**Selecting from crystals of two elements a crystal of given minimum optical phonon frequency**

We seek, among 11 crystals of two elements, a crystal with a minimum optical phonon frequency of 274.91 cm⁻¹ to within 10.00 cm⁻¹. Each candidate is calculated in turn with r2SCAN, using VASP 6.6.1.

For each of the candidates, the volume per atom has been determined in previous calculations. The values are as follows.

| candidate | structure | volume per atom (Å³) |
|---|---|---|
| Al3Ag | P4/mmm | 16.2 |
| TiO2 | I4_1/amd | 11.5 |
| HgTe | P3_221 | 32.8 |
| TaW3 | Cu3Au type | 16.8 |
| Rb2O | antifluorite | 25.7 |
| AlH3 | R-3c | 8.3 |
| Hf2Pd | antifluorite | 22.0 |
| ThO2 | fluorite | 14.7 |
| BaPd2 | cubic Laves | 21.5 |
| Si3Ge | Pmc2_1 | 20.7 |
| MoN | WC type | 10.1 |

Earlier results for crystals of two elements show that those with a larger volume per atom mostly have a lower minimum optical phonon frequency. This guides the choice among the candidates. For the first candidate, TaW3, the minimum optical phonon frequency is found to be 94.41 cm⁻¹. Since the result falls short of the target, we turn to a smaller volume per atom and take AlH3, with 8.3 Å³, which gives 332.17 cm⁻¹. On a linear estimate from the last two results, the target corresponds to a volume per atom of roughly 10.3 Å³. The closest remaining candidate is MoN, at 10.1 Å³, which yields 495.88 cm⁻¹. That MoN moves the result away from the target runs against the rule of thumb and indicates that more than the volume per atom is involved. The search continues from here. Being too high, this points towards a larger volume per atom. The candidate Al3Ag, with a volume per atom of 16.2 Å³, gives 76.77 cm⁻¹. Taking the last two results as lying on a straight line, one expects the target near a volume per atom of 13.3 Å³. We therefore calculate ThO2, whose volume per atom of 14.7 Å³ is the closest left, and obtain 272.80 cm⁻¹. This is the crystal that was sought, and the search ends here.